# Screening crystals that contain magnesium for a prescribed effective electron mass

Which of 15 crystals that contain magnesium has an effective electron mass of 0.305 mₑ, within 0.010 mₑ? Candidates are calculated one at a time with r2SCAN in the unnamed plane-wave code. The minimum direct gap of each candidate is known from earlier calculations. The values are listed below.

```
candidate      structure  minimum direct gap (eV)
Lu2MgHfO6             R3                    5.174
Mg3Cd3SeS5          P3m1                    1.739
Mg2ZnCdTe4          P3m1                    1.651
MgZnCd2S4           Pmmm                    0.888
MgZnTe2             P3m1                    1.827
Mg5Te4S            I-4m2                    2.805
MgHf2ZnO6             R3                    5.237
Mg3Zn2S5          I4/mmm                    1.866
Mg6TeS5               C2                    3.205
Mg3Zn3N4            P2/m                    1.334
Mg3Al2SnO8            Cm                    3.708
MgCdSi2P4            I-4                    1.726
Mg3Hg3SeS5          P3m1                    0.503
Mg3Zn2CdSe3S3       P31m                    2.374
MgZn2Se3            Pmm2                    2.211
```

Earlier results are available for crystals that contain magnesium. They show that the effective electron mass mostly rises with the minimum direct gap, so a larger minimum direct gap points to a larger effective electron mass. This guides the selection.

For Mg3Al2SnO8, the first candidate, the effective electron mass is 0.370 mₑ. The result is above the target. A smaller minimum direct gap is chosen next: Mg6TeS5, with 3.205 eV, which gives 0.305 mₑ. The result agrees with the target of 0.305 mₑ within the tolerance. This crystal is the one looked for.